## Crystals that contain arsenic: selection by mean nearest-neighbour distance

Among 12 crystals that contain arsenic, one is sought whose mean nearest-neighbour distance lies within 0.0080 Å of 2.1540 Å. The mean nearest-neighbour distance is obtained candidate by candidate from PBE+D3 calculations in GPAW 26.7.0. For all candidates the mean atomic mass is available in advance:

```
candidate           mean atomic mass (u)
Al2BiAs (P3m1)                      84.5
Al2AsP (P3m1)                       40.0
Ga2AsP (P3m1)                       61.3
GaAlAs2 (R3m)                       61.6
ZnGeAs2 (I-42d)                     72.0
Al3AsPN (P3m1)                      33.5
In2AsP (P3m1)                       83.9
Ga6AsP5 (P3m1)                      54.0
InAs (zinc blende)                  94.9
ZnSiAs2 (I-42d)                     60.8
GaAs (zinc blende)                  72.3
Al2GaAs3 (Imm2)                     58.1
```

For crystals that contain arsenic, earlier calculations indicate that the mean nearest-neighbour distance is mostly larger where the mean atomic mass is higher. The selection of candidates follows this trend.

InAs is taken first. Its mean nearest-neighbour distance is 2.6521 Å.

The value lies above the target, so Al3AsPN, whose mean atomic mass of 33.5 u is lower, is calculated next, giving 2.1550 Å.

The result falls within the tolerance of the target, so this is the crystal being sought.